Target: a density of 9.66 g/cm³, with a tolerance of 0.30 g/cm³, from a pool of 14 crystals of two elements. We calculate candidates one by one with PBE in VASP 6.6.1.

We already have the mean atomic mass of each candidate, shown below.

| candidate | mean atomic mass (u) |
|---|---|
| CuRu2 (cubic Laves) | 89 |
| CaHf3 (Cu3Au type) | 144 |
| Pb2Se (F-43m) | 164 |
| TiS2 (P6_3/mmc) | 37 |
| Zr2B (rutile) | 64 |
| Pb8H (P-3m1) | 184 |
| Al2P3 (R-3m) | 29 |
| NaPd (Cmcm) | 65 |
| TaSb (rock salt) | 151 |
| Ba3Ta (P4/mmm) | 148 |
| SrCd (CsCl type) | 100 |
| AgSi (P4/nmm) | 68 |
| ReP (NiAs type) | 109 |
| Nb3Cr (Fm-3m) | 83 |

Among crystals of two elements, a higher mean atomic mass has mostly gone with a higher density in earlier results. That guides which candidate we try. Starting with TaSb, we get 11.12 g/cm³. Too high. We move to a lower mean atomic mass and take ReP, with 109 u, which gives 11.65 g/cm³. ReP went the wrong way despite its mean atomic mass. So mean atomic mass alone does not decide it, and the search goes on. Since that is too high, we choose AgSi, with a lower mean atomic mass of 68 u, and obtain 6.71 g/cm³. A linear estimate through the last two points suggests a mean atomic mass near 92 u. CuRu2, with 89 u, is the nearest candidate left, and it gives 9.88 g/cm³. So this crystal is the one we were looking for.